This search looks for the biaxial strain in the (001) plane at which the density of Hf4CN3 (C2/m) hits 14.0 g/cm³ to within 0.1 g/cm³, using PBE as implemented in VASP 6.6.1. Calculations can be done at -3, -1.5, 0, +1.5 and +3 %, and at no other setting.

A first calculation at 0 % yields 13.4 g/cm³. The value so far is too low. Since stretching a crystal usually lowers its density, the next setting to try is -1.5 %, which gives 13.7 g/cm³.

Drawing a straight line through the last two points puts the target near -3.0 %. So we go to -3 %, which gives 14.0 g/cm³. That is close enough to 14.0 g/cm³ to count, so the search ends after three runs.